## ZrHfO4 (P-4m2): search over strain along [001] under uniaxial stress for a target mean nearest-neighbour distance

I am searching for the strain along [001] under uniaxial stress that brings the mean nearest-neighbour distance of ZrHfO4 (P-4m2) to 2.071 Å, within 0.001 Å. Each run is a revPBE calculation in GPAW. For this, I am restricted to runs at 0, +1.2, +2.4 and +3.6 %.

I started at 0 % and got 2.080 Å. My starting point was already at the end of the range, and the result there was too high. That leaves only one direction to go, so the next run was +2.4 %, which gave 2.071 Å. That matches 2.071 Å within tolerance. Done.